We seek the share of Si replaced by C at which Si3Ge4Sn3 (Cm) has a volume per atom of 20.963 Å³, to within 0.300 Å³, and determine it with PBEsol calculations in SIESTA. We are restricted to the settings 0, 33.3, 66.7 and 100 %, since these are the only ones for which calculations can be run.

The first run, at 33.3 %, gives 23.124 Å³. Since the value is too high and a single run gives no direction, a further run follows at 100 %. It gives 18.765 Å³. A straight line through the last two runs reaches the target at about 66 %. The nearest setting available is 66.7 %, which gives 20.897 Å³. The target of 20.963 Å³ is thus met within the tolerance, and the search ends.